Goal: among 15 crystals that contain tin, one with a density of 4.4 g/cm³, within 0.3 g/cm³. I run PBE in CP2K 2026.2 on the candidates one after the other. The mean atomic mass is already known for every candidate and is listed below.

| candidate | structure | mean atomic mass (u) |
|---|---|---|
| Sr3Ti2SnO9 | P4/mmm | 41.4 |
| HfSnPb2O6 | R3m | 80.8 |
| Ca2SnS4 | Ama2 | 46.7 |
| SiGe2SnO8 | P3 | 35.0 |
| BaSrHfSnO6 | Pmmm | 61.8 |
| LiPt2Sn | P6_3/mmc | 129.0 |
| SnBi4 | I4/mmm | 190.9 |
| SnSiO4 | Imm2 | 35.1 |
| LaIn2Sn | P4/mmm | 121.8 |
| Si9Sn7 | P3m1 | 67.7 |
| TiSnSe4 | I-4 | 80.4 |
| Si5Sn | R32 | 43.2 |
| Sn5Te4S | I4/mmm | 113.6 |
| Ba2RuSnO6 | Fm-3m | 59.0 |
| Hf3Ge4Sn | P-43m | 118.1 |

I go by a trend among crystals that contain tin: a higher mean atomic mass usually comes with a higher density.

For Si5Sn, the first candidate, the result is 4.0 g/cm³. To bring the value up I chose Ca2SnS4, whose mean atomic mass of 46.7 u is higher. Its result is 3.0 g/cm³. The result for Ca2SnS4 moved away from the target, against the rule of thumb, so the mean atomic mass is not all that counts. To bring the value up I chose Si9Sn7, whose mean atomic mass of 67.7 u is higher. Its result is 4.3 g/cm³. Good enough: this crystal meets the target, and it took three runs.